Locating the biaxial strain in the (001) plane at which Na2MgZnAs2 (P-4m2) reaches a target mean nearest-neighbour distance

We want to find the biaxial strain in the (001) plane at which Na2MgZnAs2 (P-4m2) has a mean nearest-neighbour distance of 2.7550 Å, give or take 0.0004 Å. The runs use PBEsol in VASP. The choice is limited to -2, -1, 0, +1 and +2 %. Runs at other settings are not possible.

The first run, at 0 %, gives 2.7520 Å. The result so far is too low, and stretching a crystal usually moves its atoms apart. On that basis the search continues with +2 %, which returns 2.7561 Å. The last two points, joined by a straight line, suggest about +1.5 %. We take the nearest available setting, +1 %, which gives 2.7541 Å. Neither +1 % nor +2 % gives a result within the tolerance, although the target of 2.7550 Å lies between them and they are adjacent among the available settings. The closer of the two is +1 %, with 2.7541 Å. Drawing a straight line between their results gives an estimate of about +1.4 % for the target.